Among 16 crystals that contain indium, the aim is to find one with a minimum direct gap of 1.40 eV, within 0.09 eV, calculating one candidate at a time with rSCAN in GPAW 26.7.0. Before these calculations, all structures were relaxed with PBEsol.

Listed below is the mean atomic mass of each candidate, which is already known.

```
candidate   structure  mean atomic mass (u)
AlGaInN3         P3m1                    42
Al2InAsP2       I-4m2                    51
InN         rock salt                    64
AlGaInP3         P3m1                    51
GaInS3             Cc                    56
InTlSe2        I4/mcm                   119
AlGa3In2N6       P3m1                    46
GaInCu2Te4        I-4                   103
Al3InP4         P-43m                    40
GaInS2         Pmn2_1                    62
ScAl2InO6          R3                    31
Al2GaInN4       P-42m                    37
Al3InAs4        P-43m                    62
AlGa2InO6       P-3m1                    38
ScGa2InO6          Cm                    40
VInC2             R3m                    47
```

Among crystals that contain indium, a higher mean atomic mass has mostly gone with a smaller minimum direct gap in earlier results, and the choice of candidates follows this.

A first calculation for ScGa2InO6 yields 3.03 eV.

Since the value is too high, a crystal with a higher mean atomic mass is chosen next. This is InN, with 64 u, and it gives 1.31 eV.

Since the result is close enough to the target of 1.40 eV, this is the crystal sought, found after two runs.